Search among films with (110) faces for a given electron affinity

This search covers 8 films with (110) faces. It seeks an electron affinity of 3.91 eV (tolerance 0.09 eV) and calculates it with rev-vdW-DF2 in VASP for one candidate at a time. Before these calculations, each structure was relaxed with PBEsol.

Candidates and their band gap, known from earlier calculations:

```
candidate    crystal structure                    film  band gap (eV)
GaAs(110)          zinc blende                   4.0 Å           1.43
Pb2TeS(110)             P4/mmm                  12.6 Å           0.52
ZnSnP2(110)              I-42d                   8.0 Å           0.64
GaP(110)                     –  10 Å, P at the surface           0.92
YAl2N3(110)             Cmc2_1                  10.0 Å           1.81
KH(110)              rock salt                   4.0 Å           2.22
ZnSe(110)          zinc blende                  17.9 Å           1.53
Si(110)                diamond         5.8 Å, H-capped           1.52
```

Guide for films with (110) faces, from earlier results: a larger band gap mostly comes with a smaller electron affinity.

First: GaP(110), with an electron affinity of 4.55 eV. Above the target. A larger band gap is tried with GaAs(110) (1.43 eV), which gives 3.90 eV. The match to 3.91 eV identifies this crystal as the one sought. Two runs were made in all.